This brief looks for the strain along [001] under uniaxial stress at which Cd3Pd (Cu3Au type) has a transverse strain of -0.63 %, to within 0.10 %. The calculations use PBEsol and are run with the unnamed plane-wave code. For reference, the available settings are -3, -1.5, +1.5 and +3 %, and no others.

We begin at -3 %, which gives 1.34 %. So far the result is too high, and a crystal that is stretched in one direction usually shrinks across it. The search therefore continues with -1.5 %, and the value becomes 0.70 %. A straight line through the last two runs reaches the target at about +1.6 %. The nearest available setting is +1.5 %, which gives -0.68 %. That is close enough to the target of -0.63 %, and the search stops here.